## Tuning the surface energy of MgNb2S4 (Pnnm) by thickness of a film with (100) faces

To establish the thickness of a film with (100) faces at which the surface energy of MgNb2S4 (Pnnm) equaled 1.591 J/m² to within 0.004 J/m², a series of r2SCAN calculations was run in VASP. Only the settings 5.7, 8.6, 11.5 and 14.3 Å were available for the calculations.

The first run, at 5.7 Å, gave 1.212 J/m². An extreme setting was used first, and its result was too low. This left settings on one side only. Of these, 11.5 Å was calculated next, with a result of 1.592 J/m². The result was accordingly accepted as matching the target of 1.591 J/m², and the search was stopped.